Finding the pressure that gives HfO2 (fluorite) a chosen density

At which pressure does the density of HfO2 (fluorite) reach 10.931 g/cm³, to within 0.020 g/cm³? Calculations with SevenNet-l3i5 in SevenNet are used to find out. Calculations can be run only at the following settings: 0, 3, 6 and 9 GPa.

The first run, at 3 GPa, gives 10.816 g/cm³.

So far the result is too low. Given that pressure raises the density, the setting on the side indicated is 9 GPa, and it yields 11.054 g/cm³.

The last two points, joined by a straight line, reach the target at about 5.9 GPa. The closest available setting, 6 GPa, gives 10.937 g/cm³.

The value lies inside the tolerance, so the search finishes with three runs.